### Finding a target density among crystals that contain oxygen

Which of 15 crystals that contain oxygen has a density of 8.1 g/cm³, within 0.1 g/cm³? We calculate the density for one candidate at a time, with PET-MAD-S 1.6 in UPET. We start from the mean atomic mass, which is known for all candidates:

| candidate | mean atomic mass (u) |
|---|---|
| MgCdSiGeO6 (R3) | 33 |
| LiRhO2 (R-3m) | 35 |
| ZrHf2TiO8 (P2) | 52 |
| La2YO2 (I4/mmm) | 80 |
| CdO (P4_2/mnm) | 64 |
| SrNiSO2 (Cmcm) | 42 |
| WTeO6 (Cmmm) | 51 |
| TiO2 (fluorite) | 27 |
| ZrGe2SnO6 (R3m) | 45 |
| LiInW2O6 (Fm-3m) | 59 |
| TiSeO4 (Cmmm) | 32 |
| CdSnO3 (R-3) | 56 |
| SiGeO4 (P222_1) | 27 |
| LuAgAs4O12 (P-1) | 43 |
| SrTaO3 (cubic perovskite) | 63 |

Earlier results for crystals that contain oxygen show a pattern. Those with a higher mean atomic mass mostly have a higher density. We use this to choose the next candidate.

The search begins with ZrHf2TiO8, which gives 6.4 g/cm³. This lies below the target. So we move to a higher mean atomic mass. SrTaO3 has 63 u and gives 8.1 g/cm³. This is the crystal we want. It took two runs to find it.